For CaClF (P6_3/mmc), the strain along [1-100] under uniaxial stress yielding a volume per atom of 18.527 Å³ to within 0.005 Å³ is sought. PBE calculations with SIESTA are used for this purpose. Calculations were restricted to -0.75, 0, +0.75 and +1.5 %.

At 0 %, a value of 18.453 Å³ is obtained. +0.75 % was tried next, because the value so far was too low and stretching a crystal usually gives it more volume. It gave 18.487 Å³. Linear estimation based on the last two runs gives a setting of about +1.63 %. The run at +1.5 %, the closest available, results in 18.525 Å³. The result falls within the tolerance, and the search was terminated at this point.

The runs are summarized below in chronological order.

| strain (%) | volume per atom (Å³) |
|---|---|
| 0 | 18.453 |
| 0.75 | 18.487 |
| 1.5 | 18.525 |